# Tuning the density of ZrHf2SiC2 (P3m1) by biaxial strain in the (0001) plane

The aim was to find the biaxial strain in the (0001) plane at which ZrHf2SiC2 (P3m1) attained a density of 9.748 g/cm³ within 0.020 g/cm³. Calculations were performed with PBEsol in VASP. Only the settings -3.6, -2.4, -1.2 and 0 % were available for the calculations.

The starting point was 0 %, with a result of 9.594 g/cm³. The value obtained so far was too low. Since stretching a crystal usually lowers its density, the search moved to -2.4 %, which gave 9.894 g/cm³. Drawing a straight line through the last two points gave an estimate of about -1.2 %. The nearest available setting was -1.2 %, which gave 9.743 g/cm³. The result was accordingly accepted as matching the target of 9.748 g/cm³, and the search was stopped.